The task: find the thickness of a film with (111) faces at which Ta (bcc) has a density of states near the Fermi level of 1.252 states/eV per atom, within 0.010 states/eV per atom. We use PBE in GPAW for each run. Pick from 3.8, 6.7, 9.6 and 12.5 Å. Those are the only settings we can run.

First run: at 12.5 Å, we get 1.326 states/eV per atom.

Since the first setting was at the end of the list and gave a value that is too high, the remaining settings all lie on one side. We take 9.6 Å. The result is 1.258 states/eV per atom. That falls within the tolerance. We are done after two runs.